At which pressure does the lattice parameter c of Sr3SiSe (P3m1) come to 7.7959 Å, within 0.0400 Å? Calculations with PBE, run in VASP, are used to find out. Calculations are available only at 0, 1, 2 and 4 GPa.

A first run at 4 GPa yields 7.5627 Å.

At this stage the result is too low. It is known that pressure usually shortens the lattice parameters, so the search moved to 2 GPa, which gave 7.8173 Å.

This lies within the tolerance, so the search ends here.

An interpolation between the runs puts the point of exactly 7.7959 Å at roughly 2.17 GPa.